### Selecting from crystals that contain rubidium by effective electron mass

Problem: which of the 12 crystals that contain rubidium has an effective electron mass of 0.241 mₑ, to within 0.010 mₑ? The effective electron mass is calculated with PBEsol in GPAW 26.7.0, one candidate at a time.

The candidates and their minimum direct gaps, as found in earlier calculations, are given in the table.

| candidate | structure | minimum direct gap (eV) |
|---|---|---|
| RbInH4 | I-4m2 | 3.2 |
| Rb4HCl3 | P4/mmm | 3.4 |
| Rb5Br2Cl3 | Immm | 4.4 |
| Rb2Ge2Br3Cl3 | P-4m2 | 0.3 |
| RbAgO | I4/mmm | 1.5 |
| RbK5I6 | C2/m | 3.9 |
| RbLaHf2S6 | P4/mmm | 0.7 |
| CsRbAgBiCl6 | F-43m | 2.6 |
| Rb2GeF6 | Fm-3m | 6.1 |
| Rb2SrSnIBr5 | Pmmm | 1.1 |
| RbGaH4 | I-4m2 | 3.7 |
| RbH | rock salt | 2.7 |

We are guided by earlier results for crystals that contain rubidium: where the minimum direct gap is larger, the effective electron mass is mostly larger as well.

Candidate 1 is Rb2Ge2Br3Cl3, with an effective electron mass of 0.076 mₑ.

Too low, so CsRbAgBiCl6 is tried next, with its larger minimum direct gap of 2.6 eV. Result: 0.366 mₑ.

The linear estimate for the minimum direct gap is about 1.6 eV. The nearest candidate left is RbAgO (1.5 eV), giving 0.492 mₑ.

RbAgO does not follow the rule of thumb: its result lies further from the target. Other factors besides the minimum direct gap matter, and we continue. Since the value exceeds the target, we choose a smaller minimum direct gap: RbLaHf2S6 (0.7 eV), which gives 0.238 mₑ.

The result agrees with the target of 0.241 mₑ within the tolerance, so this is the crystal sought.